We seek the share of Pb replaced by Sn at which PbF2 (fluorite) has a Debye temperature of 235.38 K, to within 2.00 K, and we use PBEsol in VASP to find it. The setting must come from the list 0, 25, 50, 75 and 100 %, as these are the only values at which a run is possible.

The first run, at 100 %, gives 270.91 K. With the first run at the outermost setting and its value too high, all remaining settings lie on a single side. The calculation therefore continues with 50 %, which yields 243.62 K. A linear estimate from the last two runs places the target near 35 %. We run at 25 %, the closest available setting, and obtain 234.49 K. This meets the target 235.38 K within the tolerance and ends the search after three runs.